The task is to determine the strain along [010] under uniaxial stress that brings the uniaxial stress of SnPb5Se2S4 (C2/m) to 1.347 GPa, allowing a deviation of 0.200 GPa. Each run is a PBE calculation in CP2K. Consider only -3, -1.5, +1.5 and +3 %, since runs at any other setting are not possible here.

Start with +3 %. The result is 1.835 GPa. With the value too high, the next setting is chosen on the side indicated by the fact that more stretching needs more tensile stress. This is +1.5 %, and the result is 0.939 GPa. The settings +1.5 % and +3 % are neighbours, and the target 1.347 GPa lies between their results, but neither result is within the tolerance. The closer of the two is +1.5 %, with 0.939 GPa. Linear interpolation between the two results reaches the target at about +2.2 %.